Using PBE+D3(BJ) in Quantum ESPRESSO, I look for the number of layers at which BiTeCl (P6_3mc) reaches a band gap of 1.15 eV, within 0.09 eV. Runs are available at 1, 2, 3 and 4 layers and at no other settings.

Run one, at 3 layers: 0.31 eV. This is too low. A single run does not tell me the direction, so I add a run at 1 layer and get 1.86 eV. With the target between the values at 1 layer and 3 layers, I choose 2 layers next. The result is 1.09 eV. The value is close enough to 1.15 eV, so I end the search after three runs.